Target: a strain normal to the plane of 0.479 % for SiO2 (rutile), with a tolerance of 0.100 %. The setting to vary is the biaxial strain in the (001) plane, and the calculations use PBEsol in VASP. The settings available for the runs are -2, -1, +1 and +2 %, and no others.

Run one is at +2 %. It gives -0.963 %. The current value is too low. From physics, a crystal that is stretched in a plane usually gets thinner across it. That points us to +1 %, and the run gives -0.498 %. The linear estimate from the last two runs puts the target near -1.1 %. We run at -1 %, the closest setting available, and get 0.535 %. That is within the tolerance, and the search ends after three runs.